At which strain along [1-100] under uniaxial stress does the uniaxial stress of Mg2Cd3Ag3 (P-6m2) reach -0.8 GPa, within 0.2 GPa? Calculations with PBEsol in VASP 6.6.1 can answer this. Runs were possible at a fixed set of settings only. These were -1.6, -0.8, +0.8 and +1.6 %.

A first calculation at +1.6 % gives 1.4 GPa. It is known that more stretching needs more tensile stress. With the value too high, the search turns to +0.8 %. The result there is 0.7 GPa. Fitting a straight line to the last two runs gives about -0.91 %. So the next run is at -0.8 %. It gives -0.8 GPa. This is close enough. At -0.8 %, the value is -0.8 GPa. The search took three runs.